This entry records a search for the biaxial strain in the (001) plane that brings the maximum atomic spin moment of Mn2Ir2SiSn (Pmn2_1) to 3.431 μB, with a tolerance of 0.007 μB. Each run uses PBE in GPAW 26.7.0. Calculations are available only at -2, -1, 0, +1 and +2 %.

The initial calculation, at 0 %, returns 3.461 μB. As the result is too high and the direction is not yet known, a further run is made at -2 %. This gives 3.392 μB.

A straight line through the last two runs reaches the target at about -0.9 %. The nearest available setting is -1 %, which gives 3.427 μB. This lies within the tolerance, so the search ends here.